This entry looks for the thickness of a film with (110) faces at which Si3C (Imm2) has a surface energy of 1.535 J/m², within 0.005 J/m². The runs use PBEsol in GPAW 26.7.0. Only 6.5, 9.7, 12.9 and 16.1 Å can be used as settings.

The first calculation is done at 12.9 Å. It gives 1.510 J/m². The result is too low. With only one point, the direction is unknown. A second run at 6.5 Å gives 1.602 J/m². One result at 6.5 Å and one at 12.9 Å lie on either side of the target. The next run is at 9.7 Å, in between. It gives 1.534 J/m². The search ends here, after three runs. The result is within the tolerance.